In this example we had 11 crystals of space group Pm that contain sulfur and wanted to find one with a band gap of 2.331 eV, within 0.080 eV. We calculated the band gap with r2SCAN in VASP 6.6.1, one candidate at a time. Before these calculations, the crystal structures had been relaxed with PBEsol. We already had the mean atomic mass of all candidates, as shown in the table below.

| candidate | mean atomic mass (u) |
|---|---|
| Zn3CdS4 | 54.60 |
| Mg2HgTeSeS | 81.31 |
| Mg2Cd2TeSeS2 | 68.02 |
| Au2SeC2SN2 | 69.63 |
| Cd2SeSO6 | 43.18 |
| Ge2SeSO6 | 35.23 |
| CdGeS2 | 62.29 |
| K2S2ClO4F | 26.08 |
| Ag2SeC2SN2 | 47.35 |
| Cu2SeC2SN2 | 36.27 |
| Y4S3O3 | 49.98 |

Our choice was guided by earlier results for crystals of space group Pm that contain sulfur. In those, a higher mean atomic mass had mostly come with a smaller band gap.

1. The first candidate was Y4S3O3, and its band gap came out as 2.652 eV.
2. The last value was too high, so we looked for a higher mean atomic mass. With 54.60 u, Zn3CdS4 fit, and it gave 2.349 eV.

Its result fell within the tolerance of the target, and we ended the search after two runs.